Among 13 crystals that contain iridium, one with a Debye temperature of 321.29 K (tolerance 4.00 K) is wanted. Candidates are calculated singly with PET-OMat-S in UPET. The volume per atom of each candidate is known from earlier calculations:

| candidate | structure | volume per atom (Å³) |
|---|---|---|
| AlNi2Cu2IrMo2 | Pmmm | 13.241 |
| HfIrSi | P-62m | 15.840 |
| Pd4Ir4Si7Ge | Pm | 15.006 |
| PtIr7 | Fmm2 | 14.711 |
| Al4Ni4CuIr | Cm | 12.315 |
| Fe2Ni2PdIr3 | Pmm2 | 13.098 |
| Ir3Ru2Si10 | I4/mmm | 15.544 |
| HfIrSi2 | Pmma | 16.004 |
| Ir4Si3Ge | Pm | 14.935 |
| Co6PtRh4Ir | P1 | 12.851 |
| CoNi2Cu4Ir | Pm | 11.876 |
| Pd5IrSi2Ge | Amm2 | 14.857 |
| Ag2RhIr | P3m1 | 15.836 |

Previous results for crystals that contain iridium show volume per atom and Debye temperature moving in opposite directions in most cases, with a larger volume per atom usually paired with a lower Debye temperature. This guides the selection.

We start with Al4Ni4CuIr. Its Debye temperature comes out as 380.21 K. The result is above the target. We move to a larger volume per atom and try PtIr7 (14.711 Å³), which gives 290.44 K. Too low. The next candidate, AlNi2Cu2IrMo2, has a smaller volume per atom of 13.241 Å³ and gives 362.61 K. No untried candidate has a volume per atom between 13.241 Å³ and 14.711 Å³, which is where the results and the search rule place the wanted crystal. The search therefore stops after three runs. Of all results, the one for PtIr7 came closest, at 290.44 K.